Among 11 crystals that contain cadmium, we search for one with a minimum direct gap of 6.45 eV within 0.20 eV, calculating each candidate separately with PBE0@PBE in GPAW. The crystal structures had been relaxed with PBEsol before these calculations.

The mean atomic mass is already known for each candidate and is listed in the table below.

<table>
<tr><th>candidate</th><th>structure</th><th>mean atomic mass (u)</th></tr>
<tr><td>Mg2ZnCdS4</td><td>P3m1</td><td>44</td></tr>
<tr><td>CdZnS2</td><td>Pm</td><td>60</td></tr>
<tr><td>Zn2CdO3</td><td>Imm2</td><td>49</td></tr>
<tr><td>SrCdF4</td><td>R-3m</td><td>46</td></tr>
<tr><td>CdSO4</td><td>Pmn2_1</td><td>35</td></tr>
<tr><td>CdSnO3</td><td>Pnma</td><td>56</td></tr>
<tr><td>ZnCdS2O8</td><td>Amm2</td><td>31</td></tr>
<tr><td>MgCd2Se3</td><td>Imm2</td><td>81</td></tr>
<tr><td>La2CdSnO6</td><td>P2_1/c</td><td>60</td></tr>
<tr><td>ZnCdTe2</td><td>R3m</td><td>108</td></tr>
<tr><td>ZnCd2Te3</td><td>I-4m2</td><td>112</td></tr>
</table>

The choice was guided by earlier results for crystals that contain cadmium, among which those with a higher mean atomic mass mostly have a smaller minimum direct gap.

The first calculation, for CdSnO3, gives 3.17 eV.

Since the value is too low, the next candidate is ZnCdS2O8, with a lower mean atomic mass of 31 u. Its result is 6.53 eV.

This crystal is therefore the one the search was looking for.